Task: find the strain along [001] under uniaxial stress at which Ba2TiSnO6 (Amm2) has a transverse strain of -0.34 % (tolerance 0.04 %). Calculations are run with SevenNet-l3i5+D3(BJ) in SevenNet. Calculations can be carried out at -2, -1, +1 and +2 % and at no other settings.

At +1 %, -0.18 % is obtained.

Because a crystal that is stretched in one direction usually shrinks across it, and the value obtained so far is too high, the search was moved to +2 %. This run gave -0.34 %.

This falls within the tolerance, so no further settings were tried.